Finding a target lattice parameter a among crystals with the rock-salt structure

Which of these 11 crystals with the rock-salt structure has a lattice parameter a of 5.370 Å, to within 0.050 Å? We find out by calculating candidates one after another with PBE in VASP.

The mean atomic mass of each candidate is already known and is listed below.

```
candidate  mean atomic mass (u)
SnS                       75.38
MnAs                      64.93
ZnSe                      72.18
GaMo                      82.84
KPt                      117.09
BaTl                     170.86
LiCl                      21.20
SnO                       67.35
LaH                       69.96
SnSe                      98.84
SiN                       21.05
```

For crystals with the rock-salt structure, earlier results point to a trend: the mean atomic mass and the lattice parameter a mostly rise together. So a higher mean atomic mass suggests a larger lattice parameter a, and we pick accordingly.

Our first run is on LaH, which gives 5.269 Å.

That is too low, so we move to a crystal with a higher mean atomic mass: SnS, at 75.38 u. It gives 5.843 Å.

Above target, so on to ZnSe, where the mean atomic mass is lower (72.18 u). It gives 5.373 Å.

This is the crystal we were looking for, so the search stops after three runs.